**How the phonon-limited hole mobility at 300 K of ZrPtGe (half-Heusler) depends on strain along [110] under uniaxial stress: status of the search**

My target is a phonon-limited hole mobility at 300 K of 249.8 cm²/(V s) for ZrPtGe (half-Heusler), with a tolerance of 9.0 cm²/(V s). I vary the strain along [110] under uniaxial stress and calculate each setting with PBEsol in Quantum ESPRESSO 7.5. The mobility also draws on other calculations: HSE06 bands from VASP, and GGA electron–phonon couplings from Quantum ESPRESSO. I can only run calculations at the following settings: -3, -2, -1 and 0 %.

My first calculation was at 0 %. The result is 179.0 cm²/(V s).

First run: extreme setting, value too low. Remaining settings lie on one side. Run at -2 % gives 319.4 cm²/(V s).

On a linear estimate through the last two runs, the target lies at about -1.0 %. I used -1 %, the nearest available, and obtained 247.3 cm²/(V s).

This meets the target within the tolerance, so I concluded the search after three runs.